We look for a crystal with a formation energy of -2.2146 eV/atom, within 0.0900 eV/atom, among 11 crystals of space group P4_2/mnm, calculating one candidate after another with SevenNet-0 in SevenNet. Each candidate comes with a known mean atomic mass, listed here:

| candidate | mean atomic mass (u) |
|---|---|
| Li2AgF6 | 26 |
| MgNb2S6 | 45 |
| ZrNi4As2 | 68 |
| Li3AgO3 | 25 |
| LuNi4As2 | 80 |
| MgTa2O6 | 54 |
| MgNb2O6 | 34 |
| Nb2ZnSe6 | 81 |
| Nb2CdSe6 | 86 |
| HfNb2O6 | 51 |
| Li3CuO3 | 19 |

For crystals of space group P4_2/mnm, past results indicate that the mean atomic mass and the formation energy tend to rise together. A higher mean atomic mass therefore points to a higher formation energy, which informs the next choice.

Beginning with Nb2ZnSe6, we obtain a formation energy of -0.5065 eV/atom.

The last result is too high. Going to a lower mean atomic mass means MgNb2O6, with 34 u, and its result is -2.6282 eV/atom.

A straight line through the last two points suggests a mean atomic mass near 43 u. Of those left, MgNb2S6 (45 u) comes closest, and yields -0.8347 eV/atom.

The search ends here without a match. Judging by the results so far and the rule that steered the search, the crystal we are after should have a mean atomic mass between 34 u and 45 u, yet none of the candidates still untried falls in that window. The nearest result came from MgNb2O6, at -2.6282 eV/atom.